## Crystals of three elements screened by minimum direct gap

The aim was to find which of 15 crystals of three elements had a minimum direct gap of 4.06 eV, within 0.10 eV. The minimum direct gap was calculated with r2SCAN in the unnamed code, one candidate at a time. The following table gives the formation energy of the candidates, as found in earlier calculations.

\begin{tabular}{lrr}
\hline
candidate & structure & formation energy (eV/atom) \\
\hline
ZrGeO4 & P2\_1/c & -2.668 \\
AgGaS2 & P3m1 & -0.509 \\
BiVO4 & I4\_1/a & -2.116 \\
MgGeSe3 & R-3 & -0.589 \\
SrWS4 & I4\_1/a & -1.180 \\
ScAlN2 & P-6m2 & -1.623 \\
Ag5BrCl4 & I4/mmm & -0.621 \\
K3As5O9 & P31m & -1.519 \\
GaIn3N4 & P3m1 & -0.176 \\
MgZn2Te3 & Imm2 & -0.716 \\
Sc2Si2O7 & P2\_1/m & -3.383 \\
MgCdTe2 & P3m1 & -0.811 \\
SrGeS3 & R32 & -0.896 \\
LaNbO4 & C2/m & -3.275 \\
Mg2Cd3Te5 & R3m & -0.763 \\
\hline
\end{tabular}

The choice of candidates followed earlier results for crystals of three elements, in which a higher formation energy mostly came with a smaller minimum direct gap.

Calculation began with Sc2Si2O7, whose minimum direct gap came out at 5.14 eV.

The value lay above the target. ZrGeO4, with a higher formation energy of -2.668 eV/atom, was calculated next and gave 3.20 eV.

From the last two results, a straight line gave a formation energy of roughly -2.985 eV/atom for the target. LaNbO4, with -3.275 eV/atom, was nearest among those left and gave 4.07 eV.

After three runs, LaNbO4 was found to meet the target of 4.06 eV, with 4.07 eV.